Tuning the density of La8Te (P-62m) by biaxial strain in the (11-20) plane

At which biaxial strain in the (11-20) plane does the density of La8Te (P-62m) reach 6.432 g/cm³, within 0.020 g/cm³? PBEsol calculations in VASP 6.6.1 are used to find out. No settings other than 0, +1.5, +3 and +4.5 % can be run.

At 0 %, the first calculation yields 6.762 g/cm³. Because stretching a crystal usually lowers its density, a value that is too high points to +3 % as the next setting. That run gives 6.549 g/cm³. A linear estimate from the last two points gives about +4.6 %. The closest setting available, +4.5 %, gives 6.442 g/cm³. This meets the target within the tolerance, which ends the search.

For reference, the full sequence of runs is tabulated below.

| strain (%) | density (g/cm³) |
|---|---|
| 0 | 6.762 |
| 3 | 6.549 |
| 4.5 | 6.442 |